## Finding the biaxial strain in the (110) plane that sets the minimum direct gap of Na2Se (antifluorite)

At which biaxial strain in the (110) plane does the minimum direct gap of Na2Se (antifluorite) reach 3.55 eV, within 0.01 eV? G0W0@PBE calculations in ABINIT 10.8.3 are used to find out. The geometries come from a prior relaxation with PBEsol. Runs are available only at -1, 0, +1 and +2 %.

We begin at +2 % and obtain 3.38 eV. A run at one limit of the range gave a value that is too low. The search can only move inward from there. Next comes 0 %, with a result of 3.55 eV. This meets the target of 3.55 eV within the allowed deviation. No further runs are needed.